Aim: the pressure that brings the lattice parameter c of SrZrAl2O6 (R32) to 12.5125 Å, within 0.0200 Å. Method: rigid-ion Morse in LAMMPS. My calculations are restricted to the settings 0, 4, 8 and 16 GPa, so I cannot evaluate any value in between.

My first calculation is at 0 GPa, with a result of 12.8899 Å.

The last run left the value too high. Given that pressure usually shortens the lattice parameters, the next setting should be 4 GPa. With it I get 12.7768 Å.

I estimate the target at about 13.3 GPa with a straight line through the previous two runs. Running at 16 GPa, the nearest setting, I obtain 12.5015 Å.

The result lies within the tolerance. I end the search after three runs.